Goal: a minimum direct gap of 6.05 eV, to within 0.10 eV. The candidates are 10 crystals that contain thallium. HSE06@PBE calculations in GPAW 26.7.0 are run for one at a time. Structure relaxation was done separately, with PBE. The mean atomic mass of each candidate is already known:

| candidate | structure | mean atomic mass (u) |
|---|---|---|
| GaTlTeSe | P4/mbm | 120.2 |
| MgTlH3 | cubic perovskite | 46.3 |
| GaTlF4 | I-4m2 | 58.3 |
| Tl3BiSbCl9 | P3m1 | 90.2 |
| Tl4Br3Cl | Cmmm | 136.6 |
| Tl12Br8NF | P4/m | 142.0 |
| GaInTl2Se4 | I-42m | 113.6 |
| Tl3ICl2 | P-6m2 | 135.2 |
| CsTlClF2 | Imm2 | 82.1 |
| ZnTl2Br4 | P2_1 | 113.4 |

Among crystals that contain thallium, a higher mean atomic mass mostly goes with a smaller minimum direct gap. Earlier results show this. We use it to pick the next candidate.

1. The first candidate is Tl4Br3Cl. Its minimum direct gap comes out at 2.64 eV.
2. Below target, so the search turns to a lower mean atomic mass. GaTlF4 has 58.3 u and gives 6.10 eV.

That is close enough to 6.05 eV. The search ends after two runs.